Picking out a crystal of wanted density from crystals of space group I4/mcm

Among 10 crystals of space group I4/mcm, we look for a density of 6.6 g/cm³ within 0.2 g/cm³. Candidates are run one after another with PBE in VASP. The table below lists the mean atomic mass of each candidate, which is already known.

| candidate | mean atomic mass (u) |
|---|---|
| AlIn2 | 86 |
| Ti5Si2S | 41 |
| NbAl2 | 49 |
| NbC2 | 39 |
| GeSn2 | 103 |
| MoTe2 | 117 |
| CaZrSe3 | 74 |
| P | 31 |
| Ni2Ge | 63 |
| TaInS3 | 78 |

The choice is guided by earlier results for crystals of space group I4/mcm: where the mean atomic mass is higher, the density is mostly higher as well.

For MoTe2, the first candidate, the result is 8.6 g/cm³. With the result too high, we turn to AlIn2, which has a lower mean atomic mass (86 u). Result: 5.9 g/cm³. The linear estimate from the last two results is a mean atomic mass of about 94 u. GeSn2, with 103 u, is nearest among those left and gives 6.7 g/cm³. With this result, the crystal that was looked for is found after three runs.